Which of 9 crystals of space group P3m1 has a minimum direct gap of 1.932 eV, within 0.060 eV? The minimum direct gap is calculated for one candidate at a time with WC in GPAW.

From earlier calculations, the candidates have the following volumes per atom:

```
candidate  volume per atom (Å³)
Pb2TeSe                   38.46
AlBP2                     15.82
Ga3AsP2                   21.37
Al2GaSb3                  28.94
Zn3CdS4                   20.49
Zn6SeS5                   19.71
LaLuO3                    14.33
AlGaBAs3                  19.83
SnC                       15.88
```

In earlier results on crystals of space group P3m1, the minimum direct gap was mostly smaller for those with a larger volume per atom. This trend guides the choice.

The first candidate is Ga3AsP2, with a minimum direct gap of 1.056 eV. Since the value falls short of the target, we pick AlBP2, with a smaller volume per atom of 15.82 Å³. Its result is 1.214 eV. This is too low, so the next candidate has a smaller volume per atom: LaLuO3, at 14.33 Å³. It gives 4.327 eV. The search ends without a match. Based on the results so far and the rule guiding the search, the wanted crystal should have a volume per atom between 14.33 Å³ and 15.82 Å³, but none of the untried candidates falls in that range. The closest result was that of AlBP2, at 1.214 eV.